At which pressure does the density of ReWSe2S2 (P-6m2) come to 9.1 g/cm³? The tolerance is 0.1 g/cm³. Runs are done with PBE+D3(BJ) in VASP. Calculations can be done for 0, 2, 4 and 6 GPa and for no other settings.

Starting point: 0 GPa. Result: 8.7 g/cm³. The result is too low. From physics, pressure raises the density. That points to 4 GPa as the next setting. 4 GPa gives 9.3 g/cm³.

The last two points on a straight line give about 2.7 GPa for the target. The run goes to 2 GPa, the nearest option, and gives 9.1 g/cm³. This lies within the tolerance. The search ends.